Target: a volume per atom of 9.532 Å³ for Zn2Al3GaO8 (Cm), within 0.020 Å³. Variable: biaxial strain in the (010) plane. Method: LDA in VASP. The settings at which a run can be performed are -4.5, -3, -1.5 and 0 %, and no intermediate values are available.

Run 1 is made at 0 %. Result: 9.803 Å³. The current value is too high. Since stretching a crystal usually gives it more volume, the next run moves to −3 %, which gives 9.539 Å³. This is within the tolerance of the target, and the search stops after two runs.